Search among crystals of space group C2/m for a target density

To find which of 14 crystals of space group C2/m reaches a density of 6.0 g/cm³ within 0.2 g/cm³, we ran PBE calculations in the unnamed plane-wave code, one candidate at a time. For each candidate, the mean atomic mass was known beforehand:

| candidate | mean atomic mass (u) |
|---|---|
| B2As | 32.18 |
| La4H | 111.33 |
| CaB | 25.44 |
| Te | 127.60 |
| TaH4 | 37.00 |
| Sn2P | 89.46 |
| Zn3H | 49.29 |
| Nb2PdSe4 | 86.87 |
| Pb | 207.20 |
| Sb | 121.76 |
| Sr | 87.62 |
| Be3B2 | 9.73 |
| Li2AlO | 14.22 |
| NaTe2 | 92.73 |

The choice followed earlier results for crystals of space group C2/m, in which a higher mean atomic mass was mostly accompanied by a higher density.

The search began with Sb. Its density was 6.8 g/cm³. Too high. The next candidate, La4H, had a lower mean atomic mass of 111.33 u and came out at 6.0 g/cm³. This was the crystal we were looking for, so the search ended after two runs.